## Screening films with (100) faces for a set value of ionisation energy

Among 12 films with (100) faces, one is sought whose ionisation energy equals 5.354 eV to within 0.100 eV. Candidates are calculated one by one with r2SCAN in the unnamed plane-wave code. For each candidate, the band gap is already available from previous calculations.

```
candidate        crystal structure                     film  band gap (eV)
Sc5AlN6(100)                  C2/m                   19.9 Å          0.470
ScTaO4(100)                   Cmmm                    6.7 Å          1.787
In3AsP2(100)                  Imm2                    6.3 Å          0.860
Zn3CdO4(100)                     –  11 Å, Cd at the surface          0.996
Mg2SbN3(100)                Cmc2_1                    5.1 Å          1.714
GaAg2BS4(100)                  I-4                    8.2 Å          2.017
Li2MgZrO4(100)               I-4m2                    8.4 Å          4.360
BaCaCu2O3(100)                   –  13 Å, Ca at the surface          1.846
AgSbS(100)                    Pnma                   18.5 Å          0.435
ZnCd4Te4Se(100)              I-4m2                    4.5 Å          2.157
ScZrTaO6(100)               P4_2nm                    4.8 Å          4.432
Ga6Sb2AsP3(100)                 C2                   18.4 Å          0.996
```

Among films with (100) faces, a larger band gap has mostly gone with a higher ionisation energy in earlier results. The choice of candidates follows this. Starting with Zn3CdO4(100), the result is 5.503 eV. To bring the value down, a candidate with a smaller band gap is taken: Sc5AlN6(100), at 0.470 eV. The result is 3.458 eV. Since the value is too low, the search moves to a larger band gap. In3AsP2(100), with 0.860 eV, gives 5.318 eV. This is the crystal sought. The search ends after three runs.